The question is which strain along [11-20] under uniaxial stress brings the volume per atom of KYF4 (R-3m) to 15.56 Å³, within 0.01 Å³. It is answered with PBEsol in VASP. The data set covers -3.6, -2.4, -1.2 and 0 % and no other settings.

The first run, at 0 %, gives 15.66 Å³. The last value was too high. It is known that stretching a crystal usually gives it more volume. The next run therefore uses -2.4 %, and the result is 15.52 Å³.

A linear estimate from the last two runs gives about -1.7 %. We run at the nearest setting, -1.2 %, and get 15.59 Å³. The results for -2.4 % and -1.2 % lie on either side of 15.56 Å³. No setting lies between them. Neither result is within the tolerance. The best one is -1.2 %, which gives 15.59 Å³. A straight line gives about -1.7 % for the target.